The task is to find a crystal among 9 crystals of space group F-43m that contain fluorine whose Debye temperature is 194.7 K. A deviation of 10.0 K is allowed. We calculate one candidate after another with PBE in VASP 6.6.1.

For all candidates, the mean atomic mass is known in advance. It is listed below.

| candidate | mean atomic mass (u) |
|---|---|
| CsKGaAgF6 | 46.4 |
| CsRbGeF6 | 45.0 |
| MgSc4ZnN4F4 | 28.7 |
| Sc2ZnN2F2 | 31.6 |
| KAgSiF6 | 32.1 |
| KAgGeF6 | 37.1 |
| KAgSnF6 | 42.2 |
| Li4FeF7 | 18.0 |
| KNaGeF6 | 27.6 |

The choice is guided by earlier results for crystals of space group F-43m that contain fluorine. In those, the mean atomic mass and the Debye temperature mostly move in opposite directions. A higher mean atomic mass therefore points to a lower Debye temperature.

1. We start with Li4FeF7. The result is 382.2 K.
2. The result is above the target. The next candidate should have a higher mean atomic mass. We take KAgSiF6, whose mean atomic mass is 32.1 u. It gives 229.9 K.
3. Draw a straight line through the last two points. It meets the target at a mean atomic mass of about 35.4 u. We take KAgGeF6, with 37.1 u, which gives 213.8 K.
4. The last two results give a linear estimate. The target should lie at a mean atomic mass of about 43.0 u. Among those left, KAgSnF6 is closest at 42.2 u. It yields 187.5 K.

The result is close enough to the target. This crystal is the answer.